Finding the biaxial strain in the (010) plane that gives SiO2 (C2/c) the wanted volume per atom

We want to find the biaxial strain in the (010) plane at which SiO2 (C2/c) has a volume per atom of 16.12 Å³, give or take 0.06 Å³. To find it, we run PBE in GPAW 26.7.0. We can only run the calculation at a fixed set of settings, namely -1.6, -0.8, 0, +0.8 and +1.6 %.

Starting at +0.8 %, the result is 15.82 Å³. The current value is too low. It is known that stretching a crystal usually gives it more volume. Following that, the next setting is +1.6 %, with a result of 16.13 Å³. This is close enough to the target of 16.12 Å³, and we can stop. An interpolation between the runs puts an exact 16.12 Å³ at roughly +1.574 %.